# Crystals of space group P3m1 selected by elastic constant C13

This section identifies which of 13 crystals of space group P3m1 has an elastic constant C13 of 60.6 GPa, within 7.0 GPa. The elastic constant C13 is calculated for one candidate at a time with MACE-MPA-0 in MACE.

The table below lists the mean nearest-neighbour distance of each candidate, taken from earlier calculations.

| candidate | mean nearest-neighbour distance (Å) |
|---|---|
| Al2Ga3InN6 | 1.9472 |
| NiRhRu2 | 2.5968 |
| LiCrAsCl | 2.5124 |
| TiTa2NbN4 | 2.1774 |
| ZrNbWC3 | 2.2328 |
| TiVMoN3 | 2.1011 |
| YScGaN3 | 2.2537 |
| TaNbCo8Mo2 | 2.4691 |
| GaIn2Sb3 | 2.7758 |
| Mo2Si3C5 | 1.9159 |
| SrCeO3 | 2.3110 |
| Ga2BiAs | 2.5744 |
| InNiAuSn | 2.6565 |

Among crystals of space group P3m1, a larger mean nearest-neighbour distance has in earlier results mostly gone together with a lower elastic constant C13, and the selection follows this relation.

The initial calculation, for Al2Ga3InN6, yields 70.7 GPa. Since the result is too high, TiVMoN3 is chosen next for its larger mean nearest-neighbour distance (2.1011 Å). Its calculation yields 202.2 GPa. The result for TiVMoN3 moved away from the target, contrary to the rule of thumb, so the mean nearest-neighbour distance does not determine the outcome alone. The search continues. A result above the target calls for a crystal with a larger mean nearest-neighbour distance. The next candidate, NiRhRu2 (2.5968 Å), gives 150.1 GPa. As the result exceeds the target, the next candidate has a larger mean nearest-neighbour distance. This is GaIn2Sb3, at 2.7758 Å, which gives 24.4 GPa. By a linear estimate, the target corresponds to a mean nearest-neighbour distance of about 2.7243 Å. InNiAuSn, whose mean nearest-neighbour distance of 2.6565 Å is nearest among the remaining candidates, yields 57.8 GPa. With its result inside the tolerance, this crystal is the one sought, and no further candidates are examined.